### Setting biaxial strain in the (001) plane so that Al4N3F3 (C2) has the wanted in-plane stress

Question: at which biaxial strain in the (001) plane does the in-plane stress of Al4N3F3 (C2) reach 5.3 GPa, within 0.6 GPa? Answered with PBE calculations in SIESTA 5.4.2. The available settings are -2, -1, +1 and +2 %, and no runs can be made at other values.

The first run, at -1 %, gives -3.4 GPa.
The value so far is too low. Since more stretching needs more tensile stress, the next setting is +1 %, which gives 2.9 GPa.
The last two points put the target near +1.8 % on a straight line. Run at +2 %, the nearest available, gives 5.5 GPa.
This is within the tolerance, so the search ends.

The runs described so far, in the order they were made:

```
strain (%)  in-plane stress (GPa)
-1                           -3.4
1                             2.9
2                             5.5
```